The task is to find, among 9 crystals of space group Pm, a crystal whose minimum direct gap is 0.44 eV, allowing a deviation of 0.08 eV. We calculate the candidates one after another with r2SCAN in VASP.

For each candidate, the formation energy is known from earlier calculations and is shown below.

```
candidate	formation energy (eV/atom)
Cd3HgTe3S	-0.4710
ZnCd2HgS4	-0.6700
WGeO5	-1.8917
AlIn2As3	-0.4566
ScGa3N4	-0.9361
MgCdPb2O4	-1.5673
AlIn5As5P	-0.4163
Mg2BeCd2HgSe6	-0.8932
Mg2ZnCdO4	-2.1487
```

For crystals of space group Pm, earlier results suggest a simple rule: where the formation energy is higher, the minimum direct gap is mostly smaller. We let this rule guide the search.

For the first run we choose ZnCd2HgS4, and obtain 1.17 eV. We are above the target, so we look for a higher formation energy. The choice falls on AlIn2As3, with −0.4566 eV/atom, which gives 0.76 eV. Because this is too high, the next run is for AlIn5As5P, a crystal with a higher formation energy (−0.4163 eV/atom). It yields 0.49 eV. This crystal meets the target within the tolerance, which concludes the search.